Cs3RbI3Cl (R-3m): the biaxial strain in the (10-10) plane is sought at which the strain normal to the plane equals 0.8 % within 0.1 %. Runs use PBEsol in Quantum ESPRESSO 7.5. Runs are available only at -2, -1, +1 and +2 %.

Run 1 at +1 % yields -0.7 %. The value is too low. Since a crystal that is stretched in a plane usually gets thinner across it, the next setting is -1 %, which gives 0.8 %. The target is 0.8 %, and this result is within tolerance. The search ends after two runs.